This part records a search among 13 crystals that contain potassium for a band gap of 4.83 eV, within 0.20 eV. Each candidate was calculated on its own with HSE06 in VASP 6.6.1. I took the crystal structures as relaxed with PBEsol and did not relax them again. The mean atomic mass of each candidate was already known. I list it below.

```
candidate            structure  mean atomic mass (u)
K2Al2Sb2O7               P-3m1                  37.5
K2Li8TaNbO10                P1                  25.8
K5ICl4                    R-3m                  46.4
KAgO                    I4/mmm                  54.3
K4TiSe4                  P-43m                  57.8
K2TaAsO6                 Fm-3m                  43.0
K3Na3Au6As4                 Cm                 104.2
KTaO3         cubic perovskite                  53.6
CsK3S6                      Cm                  44.3
K2Mg2SbAs                 Imma                  53.9
K2Mg2SbP                  Imma                  46.6
KCaF3         cubic perovskite                  27.2
K2ClF                   P4/mmm                  33.2
```

Earlier results show that, among crystals that contain potassium, a higher mean atomic mass mostly goes with a smaller band gap. This guided which candidate I tried next. First I calculated K2ClF and got 6.96 eV. That is too high, so I moved to a crystal with a higher mean atomic mass: KTaO3, at 53.6 u. It gave 3.52 eV. Following a straight line through the last two results leads to a mean atomic mass of about 45.8 u. I ran K5ICl4, the nearest remaining candidate at 46.4 u, and obtained 4.72 eV. With this result within the tolerance, the search is over after three runs, and this is the crystal I was after.